I looked for the strain along [0001] under uniaxial stress that brings the band gap of Si3Ge3N8 (P-6) to 4.393 eV, within 0.002 eV, using HSE06@PBE in GPAW. The structures themselves come from an earlier relaxation with PBE, not with the method used here. We can only run at -2, -1, 0, +1 and +2 %, which means the closest match among those is the best we can report.

First run: 0 %, giving 4.369 eV.

That falls short of the target. To find the direction, the second run is at +1 %, giving 4.303 eV.

That moved the wrong way, so the next run is on the other side, at −1 %. It gives 4.393 eV.

This one is inside the tolerance, which ends the search.